The task is to find, among 12 crystals that contain indium, a crystal with a band gap of 0.19 eV give or take 0.04 eV. We work through the candidates one by one, using PBE in CP2K. The atomic positions and cell shapes were relaxed in advance, using r2SCAN.

For every candidate, the mean atomic mass is known in advance and listed below.

```
candidate,structure,mean atomic mass (u)
AlGaIn6Te8,Amm2,112.90
Al3Ga2In5Sb6As4,Pm,91.24
AlGaInSb3,Pm,96.13
Y5Sc3In4N12,I-4m2,50.28
YSc2In2N5,I4mm,47.85
GaIn3Te4,I-42m,115.57
InCuO,P4_222,64.79
InCuPd2,P-6m2,97.80
Sc4AlInN6,C2/m,33.81
AlInO3,P6_3/mmc,37.96
Al4In2SbAs3P2,Cm,62.17
In2Ag3,R-3m,110.65
```

We can use what earlier results tell us about crystals that contain indium. In these, the ones with a higher mean atomic mass mostly have a smaller band gap, and this steers the search.

Starting with AlInO3, we find a band gap of 2.35 eV. The value lies above the target, so we turn to GaIn3Te4, whose mean atomic mass of 115.57 u is higher. It comes out at 0.00 eV. A linear estimate from the last two results suggests a mean atomic mass of roughly 109.30 u. In2Ag3, with 110.65 u, is the nearest candidate left, and its result is 0.00 eV. That is too low, so next we take a crystal with a lower mean atomic mass: InCuPd2, whose mean atomic mass is 97.80 u. It gives 0.00 eV. The result is below the target. We therefore move to a lower mean atomic mass and try AlGaInSb3 (96.13 u), which gives 0.18 eV. That does it: AlGaInSb3 gives 0.18 eV, close enough to 0.19 eV, and we needed five runs.